**Choice of a crystal with a prescribed volume per atom from crystals that contain calcium**

Among 10 crystals that contain calcium, one with a volume per atom of 12.729 Å³, within 0.700 Å³, was sought by calculating candidates in sequence with the unnamed plane-wave code and r2SCAN. The following table gives the known mean atomic mass for every candidate.

```json
[
  {"candidate": "Ca3GeS", "structure": "Imma", "mean atomic mass (u)": 44.98},
  {"candidate": "CaLa2Te4", "structure": "I-42d", "mean atomic mass (u)": 118.33},
  {"candidate": "CaGeCO", "structure": "P3m1", "mean atomic mass (u)": 35.18},
  {"candidate": "Ca2GaAgSe4", "structure": "I-42m", "mean atomic mass (u)": 71.70},
  {"candidate": "CaSn3Se2S2", "structure": "P4/mmm", "mean atomic mass (u)": 77.28},
  {"candidate": "CaPCN", "structure": "R3m", "mean atomic mass (u)": 24.27},
  {"candidate": "Ca3VO4", "structure": "Pm-3m", "mean atomic mass (u)": 29.40},
  {"candidate": "Ca2ZrHfO6", "structure": "I4/m", "mean atomic mass (u)": 44.59},
  {"candidate": "Ca2MgHg3O6", "structure": "C2/m", "mean atomic mass (u)": 66.85},
  {"candidate": "Ca2Mg4Te5S", "structure": "C2/m", "mean atomic mass (u)": 70.62}
]
```

The choice was guided by earlier results for crystals that contain calcium, in which a higher mean atomic mass mostly came with a larger volume per atom. I began with CaLa2Te4, which gave 32.642 Å³. The value was too high. Ca2ZrHfO6 has a lower mean atomic mass (44.59 u) and gave 13.059 Å³. This crystal is the one that was sought, and the search ended after two runs.